We go through 9 crystals of space group Pmn2_1 that contain oxygen one at a time, computing the band gap with rev-vdW-DF2 in VASP, until one lands within 0.060 eV of 1.190 eV. The table lists the mean nearest-neighbour distance of every candidate, taken from earlier calculations.

```
candidate,mean nearest-neighbour distance (Å)
PbO,2.250
SnO,2.149
MoTeO6,1.844
GeO,1.942
MoSeO6,1.729
CrTeO6,1.788
SnPbO2,2.200
WMoO6,1.788
MoSO6,1.638
```

Earlier results for crystals of space group Pmn2_1 that contain oxygen show that those with a larger mean nearest-neighbour distance mostly have a larger band gap. This guides the choice of candidates.

SnPbO2 goes first, with a band gap of 1.449 eV. Above target, so a smaller mean nearest-neighbour distance is next: SnO (2.149 Å) gives 1.435 eV. We need a lower value and turn to GeO, with a smaller mean nearest-neighbour distance of 1.942 Å. It returns 1.218 eV. This is the crystal we want, and the search ends.